The biaxial strain in the (100) plane at which the density of Ti6AlInC2 (Pmma) reaches 4.937 g/cm³, within 0.020 g/cm³, was sought by calculations at the PET-OMat-S level with UPET 0.3.1. No runs can be carried out except at -1.5, 0, +1.5 and +3 %.

A first calculation was made at 0 %, yielding 5.035 g/cm³. A value that is too high has been obtained up to this point. Since stretching a crystal usually lowers its density, the setting +3 % is selected next, and the result is 4.836 g/cm³. According to a straight line through the last two runs, the target lies at about +1.5 %. The closest setting available, +1.5 %, gave 4.935 g/cm³. The tolerance is met, and the search is concluded with three runs in total.

All runs described above are listed in the table below in the order in which they were performed.

```
strain (%)  density (g/cm³)
0                     5.035
3                     4.836
1.5                   4.935
```